I want the density of In5Cl9 (R-3c) to come to 3.851 g/cm³, within 0.010 g/cm³, and I search for the biaxial strain in the (0001) plane that achieves this with PET-OMAD-S calculations in UPET 0.3.1. You can choose among -2.4, -1.2, 0, +1.2 and +2.4 %, since these are the settings at which runs can be done.

At -2.4 %, the first result is 4.057 g/cm³. With the value too high, I look at what we know: stretching a crystal usually lowers its density. This points me to -1.2 %, and that run gives 3.991 g/cm³. By a straight line through the two most recent points, the target lies at about +1.3 %. At +1.2 %, the closest setting I can use, I get 3.850 g/cm³. This is within the tolerance of the target, so I stop here after three runs.